**Matching a wanted volume per atom with one of the crystals of two elements**

Suppose we need a volume per atom of 12.8 Å³, within 0.6 Å³, and have 12 crystals of two elements to choose from. Using PBE in VASP, we calculate the volume per atom of one candidate after another. For guidance we use the mean atomic mass, which is known for all candidates:

| candidate | structure | mean atomic mass (u) |
|---|---|---|
| BBi2 | Pnnm | 142.9 |
| La3N2 | P4mm | 88.9 |
| NiGe | P4/mmm | 65.7 |
| SmO3 | P6/mmm | 49.6 |
| BiC | CsCl type | 110.5 |
| Si4Se3 | Pmm2 | 49.9 |
| BiP | P3m1 | 120.0 |
| PtB5 | P-62m | 41.5 |
| TlF | rock salt | 111.7 |
| Mg5O | P-6m2 | 22.9 |
| Li5B4 | R3m | 8.7 |
| SrTi | rock salt | 67.7 |

We can use a trend from earlier results: in crystals of two elements, a higher mean atomic mass usually comes with a larger volume per atom.

First comes PtB5: 8.8 Å³. That is too low, so the next crystal should have a higher mean atomic mass: NiGe, with 65.7 u. It gives 13.2 Å³. That matches 12.8 Å³ closely enough, and we have found our crystal.